Among 8 crystals of space group R3m, I searched for one whose degree of spin polarisation near the Fermi level is 31 % to within 2 %. Each candidate was calculated separately with PBE in the unnamed code. Earlier calculations provide the mean nearest-neighbour distance for all candidates. I list them here.

| candidate | mean nearest-neighbour distance (Å) |
|---|---|
| GaInCuO4 | 1.995 |
| Nb4CrCN4 | 2.165 |
| MnGaInO4 | 2.030 |
| Ti4CrFe2Ir | 2.545 |
| GaInFeO4 | 2.010 |
| VCrCd2Pt2 | 2.667 |
| Co3Ni2Pd2 | 2.529 |
| Co4Ni2Rh | 2.489 |

For crystals of space group R3m, earlier results show that a larger mean nearest-neighbour distance mostly goes with a lower degree of spin polarisation near the Fermi level, and I choose the next candidate on that basis.

I started with GaInCuO4 and obtained 89 %. To bring the value down, I picked Ti4CrFe2Ir, with a larger mean nearest-neighbour distance (2.545 Å), and got 32 %. This is the crystal the search was meant to find, and no further candidates need checking.